Among 13 crystals of space group Fm-3m, we look for one whose volume per atom equals 18.75 Å³, within 1.00 Å³, calculating one candidate after another with r2SCAN in VASP 6.6.1.

For all candidates, the mean atomic mass is available beforehand, as listed below.

\begin{tabular}{lr}
\hline
candidate & mean atomic mass (u) \\
\hline
Cs2SnPbBr6 & 107 \\
KZr2BiO6 & 53 \\
Li3Pb & 57 \\
AuBi3 & 206 \\
Cs2TeBr6 & 97 \\
Rb2NbSbO6 & 48 \\
Sr3WO6 & 54 \\
Cs2NaAgF6 & 51 \\
Sr2TiMoO6 & 42 \\
Rb2HfI6 & 123 \\
Ba3Ca & 113 \\
Sr2WMoO6 & 55 \\
K3LaCl6 & 47 \\
\hline
\end{tabular}

The choice follows a trend in earlier results for crystals of space group Fm-3m: where the mean atomic mass is higher, the volume per atom is mostly larger as well.

First, we calculate Rb2NbSbO6 and obtain 13.07 Å³.

To bring the result up toward the target, we choose a higher mean atomic mass: Li3Pb with 57 u, giving 18.74 Å³.

This crystal matches the target of 18.75 Å³, so no further candidate is needed.